The target is a minimum direct gap of 2.66 eV, with a tolerance of 0.10 eV. We compute candidates from 9 crystals of four elements one after the other, using rSCAN in VASP 6.6.1. We take the crystal structures as relaxed with PBE and do not relax them again. For each candidate we already know the mean atomic mass, given below:

```
candidate    structure  mean atomic mass (u)
MgHg2Te2Se       I-4m2                 126.6
LaAl2BiO6        P-3m1                  49.8
Ca2TiSnO6       P4/mmm                  34.3
Ca2ZrPbO6       P4/mmm                  47.5
Sr2TiSnO6       P4/mmm                  43.8
ZrHfGe2O8          I-4                  45.2
AlGa2Sb2As        Imm2                  80.8
Ba4Ti5PbO15     P4/mmm                  49.4
Ba2TiSnO6       P4/mmm                  53.7
```

Among crystals of four elements, a higher mean atomic mass has mostly gone together with a smaller minimum direct gap in earlier results, and the search makes use of this.

1. For Ba4Ti5PbO15, the first candidate, we obtain a minimum direct gap of 2.28 eV.
2. Too low. Next comes Sr2TiSnO6, with a lower mean atomic mass of 43.8 u. We obtain 2.70 eV.

The result lies within the tolerance. We take this crystal as the answer and end the search.